The question was which of 11 point defects in crystals that contain oxygen has a change in volume per atom of 1.69 %, within 0.20 %. The change in volume per atom had to be calculated with B3LYP in the unnamed code for one candidate at a time.

As a starting point, here are the distances to the site's neighbours of the candidates from earlier calculations.

| candidate | crystal structure | defect | mean distance to neighbours (Å) |
|---|---|---|---|
| Ca3SiO | Imma | 12.5% S | 2.622 |
| SrTiO3 | I4/mcm | Se-doped, cell of 40 atoms | 2.369 |
| Ca3SnO | Pm-3m | Ge-doped, cell of 40 atoms | 3.395 |
| Al4Bi2O9 | Pbam | S-doped, cell of 30 atoms | 2.316 |
| In2Ge2O7 | Fd-3m | Si-doped, cell of 44 atoms | 1.807 |
| SnO2 | Pa-3 | Ge-doped, cell of 48 atoms | 1.966 |
| TiO2 | Pnma | W-doped, cell of 24 atoms | 2.016 |
| Sr2GeO4 | Ama2 | Ba-doped, cell of 28 atoms | 2.575 |
| GaInO3 | P6_3/mmc | 7.14% Al | 1.887 |
| MgGeO3 | R-3 | Na-doped, cell of 40 atoms | 2.249 |
| SrSc2O4 | Cmcm | Lu-doped, cell of 42 atoms | 2.241 |

The search was guided by a trend seen in earlier results for point defects in crystals that contain oxygen, namely that a larger distance to the site's neighbours mostly comes with a larger change in volume per atom.

Starting with GaInO3 with 7.14% Al, I obtained a change in volume per atom of −0.45 %. As the value was too low, I moved to Lu-doped SrSc2O4, whose distance to the site's neighbours of 2.241 Å is larger. It gave 1.14 %. A straight line through the last two results puts the target at a distance to the site's neighbours of about 2.363 Å. Of the candidates left, Se-doped SrTiO3 comes nearest, at 2.369 Å, and it gave 7.78 %. A linear estimate from the last two results gives a distance to the site's neighbours of about 2.252 Å. The closest remaining candidate is Na-doped MgGeO3, with 2.249 Å, which gave 1.74 %. The target is met by Na-doped MgGeO3, at 1.74 %, after four runs in all.